Our question is at what pressure the change in volume per atom of Cu2HgSiS4 (I-42m) reaches −6.21 %, allowing a tolerance of 0.30 %. To answer it, we run calculations with PET-MAD-S 1.6+D3(BJ) in UPET 0.3.1. Only 2, 4, 6 and 8 GPa are available as settings for the runs, and any answer must be chosen from among them.

We begin with a first run at 8 GPa, which gives −7.85 %. Since the first run sat at the edge of the available settings and its value was too low, all remaining candidates lie on one side. Of these, 4 GPa comes next, and it gives −4.42 %.

A linear estimate from the last two runs points to roughly 6.1 GPa. The nearest setting we can use is 6 GPa, which gives −6.24 %. The result lies within the tolerance, which means the search is finished. Reaching −6.21 % took three runs.